Using the unnamed code with r2SCAN, we looked for the strain along [010] under uniaxial stress at which CrB (Cmcm) attains a uniaxial stress of 4.89 GPa, accepting results within 1.00 GPa. Runs are available at -2, -1, +1 and +2 % and at no other settings.

Our first calculation was done at +2 %. It yields 10.55 GPa. The value so far is too high. Since more stretching needs more tensile stress, the next run moved to +1 %, which gave 5.49 GPa. This meets the target of 4.89 GPa within the tolerance, which concludes the search.